To identify which of 12 films that contain gallium has a surface energy of 1.407 J/m², within 0.080 J/m², candidates are calculated singly with PBEsol in Quantum ESPRESSO 7.5. Previously calculated values of mean nearest-neighbour distance are as follows.

| candidate | crystal structure | film | mean nearest-neighbour distance (Å) |
|---|---|---|---|
| GaIn2P3(11-20) | P3m1 | 8.1 Å | 2.427 |
| GaInBi2(11-20) | P3m1 | 4.6 Å | 2.746 |
| Ba3GaN3(0001) | P6_3/m | 8.5 Å | 2.233 |
| Ta2GaC(11-20) | P6_3/mmc | 4.6 Å | 2.249 |
| LiGaPb2O6(10-10) | P-31m | 4.7 Å | 1.975 |
| GaInS3(001) | C2/m | 14.0 Å | 2.341 |
| AlGa2As2N(100) | Imm2 | 5.6 Å | 2.175 |
| Al2GaN3(010) | Imm2 | 18.7 Å | 1.880 |
| GaInSbAs(11-20) | P3m1 | 4.3 Å | 2.502 |
| GaAu(100) | Pnma | 12.1 Å | 2.597 |
| AlGa2N3(11-20) | P3m1 | 9.5 Å | 1.877 |
| GaInN2(11-20) | R3m | 5.0 Å | 1.933 |

Earlier results for films that contain gallium show that a larger mean nearest-neighbour distance mostly comes with a lower surface energy. This trend guides the choice of candidates.

The first candidate is AlGa2N3(11-20), with a calculated surface energy of 2.085 J/m². This is above the target, so the next candidate has a larger mean nearest-neighbour distance: AlGa2As2N(100), with a mean nearest-neighbour distance of 2.175 Å. It gives 0.843 J/m². Drawing a straight line through the two latest results gives a mean nearest-neighbour distance of roughly 2.040 Å. Among the candidates left, LiGaPb2O6(10-10) (1.975 Å) is closest and gives 1.410 J/m². At 1.410 J/m², the result for LiGaPb2O6(10-10) meets the target. In total, three runs were made.